Runs at different values of the pressure were performed with optB86b-vdW+U in VASP in order to bring the minimum direct gap of Zr2HfTiO8 (P-4m2) to 2.808 eV, within 0.006 eV. Structural relaxation was carried out with PBE before the calculations reported here. The settings accessible to the calculations are restricted to 0, 4, 8 and 16 GPa.

The first calculation, at 8 GPa, gives 2.753 eV. A second run is required because the first value lies below the target and a single point does not indicate the direction. At 16 GPa, 2.811 eV is obtained. The result therefore agrees with the target of 2.808 eV within the tolerance, so no further runs were made. In total, two runs were required.